This search covers 11 crystals of space group Cc. The aim is a minimum direct gap of 3.34 eV, with a tolerance of 0.10 eV, and the minimum direct gap is computed with PBEsol in Quantum ESPRESSO for one candidate at a time. The crystal structures were relaxed beforehand with PBE, a different method from the one used for these values.

The candidates and their known mean atomic mass are listed in the table.

```
candidate	mean atomic mass (u)
SiGeO4	27.5
Si5GeN8	23.2
Ga2PbO4	58.7
Au2PbS3	116.2
Si2GeN4	26.4
Si5GeP8	32.9
SiGeSnS6	45.8
Si2PbN4	45.6
Au2SnS3	101.5
Ti2N2O	27.9
SiGeN2O	28.9
```

A useful guide comes from earlier results for crystals of space group Cc: where the mean atomic mass is higher, the minimum direct gap is mostly smaller.

The first candidate is Si5GeP8, and its minimum direct gap comes out as 0.50 eV. Since the value is too low, we picked Si5GeN8, which has a lower mean atomic mass of 23.2 u. The result is 4.09 eV. Drawing a straight line through the last two results, we expect the target at a mean atomic mass of roughly 25.2 u. Si2GeN4, with 26.4 u, is the nearest remaining candidate and gives 3.28 eV. This crystal is the one we were looking for, so the search stops here.